The search covers 11 crystals that contain tin, with a target Young's modulus of 91.4 GPa and a tolerance of 5.0 GPa. Calculations are made with PET-OMAD-S in UPET, one candidate at a time.

From previous calculations, the mean nearest-neighbour distance is available for each candidate. These values are given below.

| candidate | mean nearest-neighbour distance (Å) |
|---|---|
| Ag3Sn (Cu3Au type) | 2.951 |
| CsSnI2Cl (P4/mmm) | 3.145 |
| Ag2PdSn (Pmmn) | 2.786 |
| Nb6IrSn (Pm-3) | 2.621 |
| Nb6SnSb (Pm-3) | 2.694 |
| Si5Ge4Sn3C4 (P3m1) | 2.162 |
| SiGe4SnC6 (Cm) | 1.957 |
| MgSnO3 (R-3) | 2.044 |
| SiGeSnPb2C3 (P1) | 2.099 |
| Si4Ge4SnC (Cm) | 2.226 |
| Si5GeSn2 (P1) | 2.413 |

Among crystals that contain tin, a larger mean nearest-neighbour distance has mostly been found together with a lower Young's modulus in earlier calculations, and the search is guided accordingly.

SiGeSnPb2C3 is calculated first, giving 139.7 GPa. This is too high, so a crystal with a larger mean nearest-neighbour distance is taken next: Si5GeSn2, with 2.413 Å. It gives 90.1 GPa. This crystal is therefore the one that was sought, and the search ends.